Which pressure yields a mean nearest-neighbour distance of 1.7360 Å (within 0.0008 Å) for Si3N4 (I-43d)? We answer with PBEsol calculations in VASP. Only 0, 2, 4, 6 and 8 GPa are available as settings for the runs.

We begin with 4 GPa. The result is 1.7396 Å. We know that pressure usually brings the atoms closer together. With the current value too high, this points to 8 GPa, which yields 1.7320 Å. A straight line through the last two runs reaches the target at about 5.9 GPa. The nearest available setting, 6 GPa, gives 1.7357 Å. With this run the target 1.7360 Å is met within the tolerance. The search is complete after three runs.

The following table collects the runs in the sequence in which they are carried out.

```
pressure (GPa)  mean nearest-neighbour distance (Å)
4                                            1.7396
8                                            1.7320
6                                            1.7357
```